## Biaxial strain in the (11-20) plane as a means of setting the density of Ta4CN (P312)

Using UPET with PET-MAD-S 1.6, we determine the biaxial strain in the (11-20) plane at which the density of Ta4CN (P312) comes to 15.46 g/cm³, allowing a tolerance of 0.03 g/cm³. Runs are limited to -1.6, -0.8, 0, +0.8 and +1.6 %, and no intermediate settings are available.

A first calculation is made at +0.8 % and gives 15.18 g/cm³.

Physically, stretching a crystal usually lowers its density. As the value so far is too low, the next run was made with 0 %, which yields 15.31 g/cm³.

The last two results define a straight line that meets the target at about -0.92 %. At -0.8 %, the nearest setting available, the value is 15.45 g/cm³.

This lies within the tolerance, and the search is complete after three runs in total.